### Finding the strain along [11-20] under uniaxial stress that gives SiGe2Sn (P3m1) a set uniaxial stress

Which strain along [11-20] under uniaxial stress gives SiGe2Sn (P3m1) a uniaxial stress of −2.7 GPa, within 0.3 GPa? Each run is an r2SCAN calculation in the unnamed plane-wave code. Runs are limited to -2.4, -1.2, +1.2 and +2.4 %.

First run at +2.4 %: 2.6 GPa. So far the result is too high. Because more stretching needs more tensile stress, the search moves to −1.2 %. The result there is −1.4 GPa. The last two points put the target near −2.4 % on a straight line. Run at −2.4 %, the nearest available, gives −2.8 GPa. That lies close enough to the target of −2.7 GPa, and the search stops here after three runs.